Adjusting the shear strain between [001] and [110] to reach a set minimum optical phonon frequency in TiH2 (I4/mmm)

We sought the shear strain between [001] and [110] at which the minimum optical phonon frequency of TiH2 (I4/mmm) reaches 1140.8 cm⁻¹ to within 1.0 cm⁻¹, using PBEsol calculations in GPAW. Runs are available at 0, +1.12, +2.25 and +3.38 % and at no other settings.

We began at 0 %, which yielded 1151.4 cm⁻¹.
An extreme setting was used for the first run, and its value exceeded the target. The remaining candidates therefore all lay to one side of it. Moving to +2.25 % gave 1141.3 cm⁻¹.
With this value inside the tolerance, the search was concluded.